The question here is at which strain along [001] under uniaxial stress the mean nearest-neighbour distance of SiGeSn2O8 (Cmm2) reaches 1.876 Å, within 0.001 Å. Calculations with SevenNet-0 in SevenNet are used to answer it. Calculations are available only at the following settings: -4.5, -3, -1.5 and 0 %.

The first run, at -1.5 %, gives 1.885 Å. With the result too high, we can rely on a simple physical fact: stretching a crystal usually moves its atoms apart. The setting that this suggests next is -3 %, and it gives 1.876 Å. That is close enough to the target of 1.876 Å, and the search stops.